Which of the crystals that contain cadmium meets a target longitudinal speed of sound?

Among 12 crystals that contain cadmium, we seek one with a longitudinal speed of sound of 3.84 km/s to within 0.09 km/s, calculating the longitudinal speed of sound with SevenNet-0 in SevenNet 0.13.0 for one candidate at a time. For each candidate, the mean atomic mass is available in advance and is shown below.

```
candidate   structure  mean atomic mass (u)
CdO         rock salt                    64
LiMg2Cd3O8        R3m                    37
La2CdS4        spinel                    74
HfCd2SnO6          R3                    62
ZnCd2HgS4          Cm                    77
ScCd        CsCl type                    79
MgZnCd2Se4        R3m                    79
CdPbO3            R-3                    74
CaMgCdO3         C2/m                    37
Cd3HgSe2S2       P3m1                    95
Cd2Pb3Se5        C2/m                   124
Mn3CdGe2       P6/mmm                    70
```

Among crystals that contain cadmium, previous calculations show that a higher mean atomic mass generally accompanies a lower longitudinal speed of sound. The selection is informed by this correlation.

The initial calculation, for CdO, returns a longitudinal speed of sound of 4.96 km/s.

The result is above the target, so Cd3HgSe2S2, with a higher mean atomic mass of 95 u, is calculated next and gives 3.40 km/s.

The result is below the target, so MgZnCd2Se4, with a lower mean atomic mass of 79 u, is calculated next and gives 3.81 km/s.

As this matches the target within the tolerance, the crystal sought has been found and the search terminates.